Determination of the biaxial strain in the (0001) plane that sets the band gap of LuTlPI (R3m)

At which biaxial strain in the (0001) plane does the band gap of LuTlPI (R3m) come to 1.685 eV, to within 0.009 eV? Calculations with PBE+D3(BJ) in VASP are used to find out. Only the settings -3.6, -2.4, -1.2 and 0 % can be run.

The search starts at 0 %, with a result of 1.611 eV.

Because the first run was made at an end setting and gave a value below the target, the search can continue on one side only. The next run uses -1.2 % and gives 1.691 eV.

This is within the tolerance, and the search ends.

An interpolation between the runs places the exact value of 1.685 eV near -1.11 %.